# Selecting from crystals of three elements by Drude plasma energy

The target is a Drude plasma energy of 3.49 eV within 0.20 eV. Candidates are 11 crystals of three elements, calculated successively with LDA in SIESTA. The underlying crystal structures were obtained by relaxation with PBEsol.

From earlier calculations, the candidates have the following Fermi velocities:

| candidate | structure | mean Fermi velocity (×10⁵ m/s) |
|---|---|---|
| WSiGe | I4mm | 4.937 |
| NbMoN2 | Pmm2 | 4.644 |
| HfWSi | P3m1 | 3.635 |
| TiWC | P3m1 | 2.202 |
| WMoN2 | Pmm2 | 5.599 |
| MoSiC2 | P-4m2 | 3.974 |
| TiWN | P3m1 | 5.465 |
| Li2MgTl | Heusler | 10.225 |
| NbWMo2 | Cmmm | 7.268 |
| Li2MgPb | Heusler | 8.788 |
| TaSiC2 | R-3m | 6.658 |

The choice is guided by earlier results for crystals of three elements: those with a higher Fermi velocity mostly have a higher Drude plasma energy. For NbWMo2, the first candidate, the Drude plasma energy is 7.34 eV. Too high. A lower Fermi velocity is needed, so HfWSi (Fermi velocity 3.635 ×10⁵ m/s) is calculated, giving 3.60 eV. This is the crystal sought, found after two runs.